The search seeks, among 13 crystals of three elements, one with a minimum direct gap of 0.516 eV to within 0.100 eV, calculating each candidate in turn with PBE+D3(BJ) in GPAW. Structural relaxation preceded the calculations and was done with r2SCAN. For each candidate the mean atomic mass is known beforehand:

```
candidate	structure	mean atomic mass (u)
MgSiO3	Cm	20
MgSiO3	R3c	20
ZnBe2Br6	C222	63
Cd2TeSe	R3m	108
MgSb2O6	Cmmm	40
Ag3SnP7	P2_1/m	60
Cu3AgI4	P-43m	101
Cu3AgBr4	P-43m	77
MgHgSe2	P6_3mc	96
Al3Sb2As	Imm2	67
CdSnO3	Pnma	56
K2SnCl6	P4/mnc	46
Cu3AgCl4	P-43m	55
```

Among crystals of three elements, a higher mean atomic mass has mostly gone with a smaller minimum direct gap in earlier results. The choice of candidates follows this rule.

Calculation begins with Ag3SnP7, whose minimum direct gap is 0.663 eV.

The value is too high. Al3Sb2As is calculated next, because its mean atomic mass of 67 u is higher. The result is 1.125 eV.

The result for Al3Sb2As moved away from the target, against the rule of thumb, so mean atomic mass is not the only factor. To lower the result, Cu3AgBr4, with a higher mean atomic mass of 77 u, is calculated next: 0.443 eV.

This crystal is therefore the one sought, and the search ends.